Among 11 crystals of space group R32 that contain oxygen, one with a maximum zone-centre phonon frequency without LO shift of 815.5 cm⁻¹, within 8.0 cm⁻¹, is sought. Candidates are calculated one at a time with MACE-MPA-0+D3(BJ) in MACE.

Earlier calculations provide the mean nearest-neighbour distance of every candidate, listed below.

| candidate | mean nearest-neighbour distance (Å) |
|---|---|
| Y2SnPbO6 | 2.1161 |
| BaSc2SnO6 | 2.0630 |
| AlInO3 | 1.9749 |
| MgSnO3 | 2.0470 |
| ScInO3 | 2.1063 |
| MgSiO3 | 1.8424 |
| HfAl2PbO6 | 1.9835 |
| SrTiAl2O6 | 1.9091 |
| BaGeO3 | 2.0838 |
| Y2TiGeO6 | 2.0059 |
| CaZrAl2O6 | 1.9389 |

The choice is guided by earlier results for crystals of space group R32 that contain oxygen: where the mean nearest-neighbour distance is larger, the maximum zone-centre phonon frequency without LO shift is mostly lower.

1. For CaZrAl2O6, the first candidate, the maximum zone-centre phonon frequency without LO shift is 791.6 cm⁻¹.
2. This is too low, so a crystal with a smaller mean nearest-neighbour distance comes next: SrTiAl2O6, with 1.9091 Å. It gives 819.0 cm⁻¹.

The result is within the tolerance, and this crystal is the one sought.